The question for Cu (hcp) is at which pressure its lattice parameter a reaches 2.496 Å, within 0.002 Å. We answer it with PBEsol calculations in VASP 6.6.1. It is worth keeping in mind that the runs are limited to a fixed set of settings, namely 0, 3, 6 and 9 GPa.

We start at 0 GPa and obtain 2.523 Å. As pressure usually shortens the lattice parameters, and the present value is too high, the search moves towards 3 GPa. With this setting we obtain 2.509 Å. A straight line through the last two runs reaches the target at about 5.8 GPa. The nearest setting available is 6 GPa, which gives 2.495 Å. With this value inside the tolerance, the search is complete after three runs.